At what biaxial strain in the (001) plane does the volume per atom of GaAl3N4 (Cm) reach 10.52 Å³, within 0.01 Å³? Calculations with PET-MAD-S 1.6 in UPET 0.3.1 answer the question. Runs were possible at a fixed set of values, namely -1, -0.5, 0, +0.5 and +1 %.

The search begins at 0 %, which gives 10.66 Å³. The result is too high. Basic physics says that stretching a crystal usually gives it more volume. This makes -1 % the sensible next setting. It returns 10.52 Å³. It lies within the tolerance of the target. No further run is needed.